## Search over pressure for the target volume per atom of HfVO4 (P4/mmm)

At which pressure does the volume per atom of HfVO4 (P4/mmm) come to 9.27 Å³, within 0.02 Å³? Calculations with PBEsol in VASP 6.6.1 answer this. Runs are available only at the following settings: 0, 3, 6, 9 and 12 GPa.

Starting at 0 GPa, the calculation gives 9.65 Å³. Value so far: too high. Known behaviour: pressure lowers the volume per atom. Next setting: 3 GPa, result 9.54 Å³. The last two runs, joined by a straight line, give an estimate of about 10.4 GPa. The next run is at 9 GPa, the nearest setting available, and gives 9.35 Å³. By a linear estimate, the target lies at about 11.5 GPa. Running at the nearest available setting, 12 GPa, gives 9.26 Å³. This satisfies the tolerance, so no further runs are needed. Total: four runs.